The aim was to find the thickness of a film with (110) faces for which the minimum direct gap of GaP (zinc blende) equals 1.855 eV within 0.020 eV. All runs used PBE+D4 in CP2K. All structures used here were relaxed beforehand with PBEsol. Calculations are available only at the following settings: 3.8, 7.7, 11.5 and 15.4 Å.

At 15.4 Å, the calculation gives 1.768 eV. A value below the target at the limiting setting restricted the search to the settings on the opposite side. Accordingly, 11.5 Å was chosen for the second run, and it gave 1.790 eV.

The last step went in the right direction but not far enough, so the next run was made further on, at 7.7 Å. It gives 1.852 eV. The result is within the tolerance, so no further runs were required.

The complete set of runs is given in the following table, ordered as they were performed.

```
thickness (Å)  minimum direct gap (eV)
15.4                             1.768
11.5                             1.790
7.7                              1.852
```